To locate the biaxial strain in the (100) plane at which Pt2Si (I4/mmm) attains a Fermi velocity of 10.576 ×10⁵ m/s within 0.040 ×10⁵ m/s, we performed r2SCAN+D3(BJ)-ATM+SOC calculations in the unnamed plane-wave code at several settings. Runs are available at 0, +1.2, +2.4 and +3.6 % and at no other setting.

We begin at 0 %, where the calculation yields 9.707 ×10⁵ m/s. The extreme setting used in the first run produced a value that was too low, which leaves only one side of the range open. The run with +2.4 % follows and gives 10.467 ×10⁵ m/s.

Since the previous step was in the right direction but too short, we proceed to +3.6 %, where the result is 10.591 ×10⁵ m/s. The result therefore agrees with the target of 10.576 ×10⁵ m/s within the tolerance, and no further runs are needed. Interpolation between the results places the exact value of 10.576 ×10⁵ m/s at about +3.45 %.